The task is to find which of 11 crystals of two elements comes to a mean nearest-neighbour distance of 2.965 Å, allowing 0.030 Å. The candidates are calculated with HSE12s in the unnamed code, one at a time. Each candidate's mean atomic mass is known in advance and appears in the table below.

| candidate | mean atomic mass (u) |
|---|---|
| Hf2Ni (I4/mcm) | 138.56 |
| Nb2C (P-31m) | 65.94 |
| Ta3In (P4/mmm) | 164.42 |
| NbS (NiAs type) | 62.48 |
| GeS2 (rutile) | 45.58 |
| Ag5Sn (R32) | 109.68 |
| In2Co (Fddd) | 96.19 |
| InSe (rock salt) | 96.90 |
| Au7Sn (Fm-3m) | 187.19 |
| Au8Sn (I4/mmm) | 188.27 |
| FeCo (CsCl type) | 57.39 |

Among crystals of two elements, a higher mean atomic mass has mostly been found together with a larger mean nearest-neighbour distance in earlier results, so this helped decide which candidate to try next. For the first candidate, GeS2, the calculated mean nearest-neighbour distance is 2.299 Å. The value is too low. The next choice is therefore Ta3In, which has a higher mean atomic mass of 164.42 u, and its result is 2.867 Å. A straight line through the two latest results points to a mean atomic mass near 184.92 u. The remaining candidate closest to this is Au7Sn (187.19 u). The calculation yields 2.954 Å. This matches the target of 2.965 Å within the tolerance, so the search among the crystals ends here.